**A search over crystals of space group Pm that contain copper for a set volume per atom**

The task is to find, among 9 crystals of space group Pm that contain copper, a crystal whose volume per atom is 16.99 Å³. A deviation of 0.20 Å³ is allowed. The calculations use PBE in CP2K 2026.2, one crystal after another.

The table lists the known mean atomic mass of each candidate.

```
candidate   mean atomic mass (u)
Ni3Cu3Sn2                  75.52
Al5Ni2Cu                   39.48
CaHfCu7Hg3                105.43
Al6Ni4CuPt                 54.61
NiCuAg4Sn2                 98.89
Cu3AgPt2                  114.78
Al5Co2Cu                   39.54
CuAg2Sn                    99.50
Zr2CoCu                    76.23
```

For crystals of space group Pm that contain copper, earlier results link the two properties: a higher mean atomic mass mostly comes with a larger volume per atom. This tells us which candidate to try.

Start with NiCuAg4Sn2. Its volume per atom is 17.80 Å³. We are too high. A crystal with a lower mean atomic mass should help. Ni3Cu3Sn2 has 75.52 u and gives 13.96 Å³. We are too low. A crystal with a higher mean atomic mass should help. Zr2CoCu has 76.23 u and gives 17.03 Å³. This crystal meets the target of 16.99 Å³. We stop after three runs.